### Search for the strain along [001] under uniaxial stress that gives HfTi3O8 (P2) the wanted mean nearest-neighbour distance

Using VASP with PBEsol, a series of runs for HfTi3O8 (P2) was made to locate the strain along [001] under uniaxial stress that gives a mean nearest-neighbour distance of 1.8942 Å to within 0.0006 Å. At -2, -1, 0, +1 and +2 %, and at no other setting, runs could be performed.

Starting at 0 %, the calculation yields 1.8930 Å. Because stretching a crystal usually moves its atoms apart, a result that is too low points to +1 % as the next setting. That run gives 1.8962 Å. Although 1.8942 Å falls between the results for the neighbouring settings 0 % and +1 %, neither comes within the tolerance. Of the two, 0 % is closer, giving 1.8930 Å. Interpolating linearly between them places the target at about +0.4 %.